### Finding the biaxial strain in the (110) plane that gives ZnCuS2 (P-4m2) a desired mean nearest-neighbour distance

At which biaxial strain in the (110) plane does the mean nearest-neighbour distance of ZnCuS2 (P-4m2) come to 2.3069 Å, within 0.0007 Å? We settle this by calculations with PBE in VASP 6.6.1. Calculations are available only at the following settings: -1, 0, +1 and +2 %.

At 0 %, the first run gives 2.2970 Å.
With the result too low, we can rely on a simple physical fact: stretching a crystal usually moves its atoms apart. The setting that this suggests next is +2 %, and it gives 2.3073 Å.
This is close enough to 2.3069 Å to end the search, which took two runs in total.
Interpolated between the runs, the setting for exactly 2.3069 Å is about +1.92 %.